Adjusting biaxial strain in its plane to reach a specified electron affinity in MoSeS (single layer)

The aim is to find the biaxial strain in its plane at which MoSeS (single layer) has an electron affinity of 4.31 eV, within 0.04 eV. Each run is a PBEsol calculation in GPAW 26.7.0. No settings other than 0, +1.2, +2.4 and +4.8 % can be run.

The first run, at 0 %, gives 3.93 eV. Too low at the extreme setting, so the next run moves inward. At +1.2 % the result is 4.12 eV. A straight line through the last two runs reaches the target at about +2.4 %. The nearest available setting is +2.4 %, which gives 4.31 eV. This matches the target within tolerance. Three runs in total.